The target is a longitudinal speed of sound of 5.02 km/s ± 0.10 km/s. Among 9 crystals of space group P-3m1 that contain nitrogen, candidates are calculated one by one using r2SCAN (VASP).

From earlier calculations, the candidates have the following mean nearest-neighbour distances:

| candidate | mean nearest-neighbour distance (Å) |
|---|---|
| Hf2TeN2 | 2.3316 |
| YSc2N3 | 2.3069 |
| Sc2InN3 | 2.2657 |
| AlGa2N3 | 2.0709 |
| CaMg2N2 | 2.2119 |
| Sc2AlN3 | 2.1648 |
| Hf2SN2 | 2.2465 |
| AlIn2N3 | 2.2037 |
| Hf2SeN2 | 2.2773 |

Earlier results for crystals of space group P-3m1 that contain nitrogen show that a larger mean nearest-neighbour distance mostly accompanies a lower longitudinal speed of sound. This trend guides the choice of candidates.

The first calculation, for AlGa2N3, yields 8.78 km/s. The next candidate, CaMg2N2, has a larger mean nearest-neighbour distance of 2.2119 Å, chosen because the last result was too high. Its result is 8.69 km/s. Since the result is too high, the next candidate has a larger mean nearest-neighbour distance. Hf2TeN2, with 2.3316 Å, gives 4.96 km/s. This is the crystal that was sought, and the search ends.